The task is to find out at which thickness of a film with (100) faces the minimum direct gap of In3SbAsP (Imm2) equals 0.977 eV, within 0.030 eV, using calculations with PBE in VASP. One practical point before we go on: calculations can be done only at 4.4, 6.6, 8.9 and 11.1 Å.

At 8.9 Å, the first calculation gives 0.569 eV. This value is below the target. With only one run, we cannot yet tell which direction helps, so we try 11.1 Å next and get 0.425 eV. That moved the value away from the target. So we turn around and try 4.4 Å, which gives 0.968 eV. This is close enough to 0.977 eV: 4.4 Å gives 0.968 eV. In total, we made three runs.